# Crystals of space group Pm-3m that contain chlorine screened for density

Which of 10 crystals of space group Pm-3m that contain chlorine has a density of 2.33 g/cm³, within 0.40 g/cm³? The density is calculated with PBE in the unnamed code, one candidate at a time. The following table gives the mean atomic mass, known in advance, for all candidates:

| candidate | mean atomic mass (u) |
|---|---|
| Sn3Cl5 | 66.7 |
| Cd3Cl3O | 65.7 |
| Au3ClO | 128.5 |
| Zr4Cl | 80.1 |
| Be3PdCl3 | 34.3 |
| Cs3Cl2 | 93.9 |
| Sr3Cl4 | 57.8 |
| Cd2Cl3 | 66.2 |
| Cl | 35.5 |
| Hf4Cl | 149.9 |

We rely on a trend seen in crystals of space group Pm-3m that contain chlorine. There, the density is mostly higher when the mean atomic mass is higher. The trend applies only to crystals of space group Pm-3m that contain chlorine.

First comes Cd2Cl3. The calculated density is 3.92 g/cm³. Since the result is too high, the next choice is Sr3Cl4, with a lower mean atomic mass of 57.8 u. The calculation gives 3.16 g/cm³. Drawing a straight line through the last two points gives a mean atomic mass near 48.6 u. Cl, at 35.5 u, is the nearest remaining choice. It yields 2.50 g/cm³. Its result meets the target of 2.33 g/cm³. This crystal is the answer.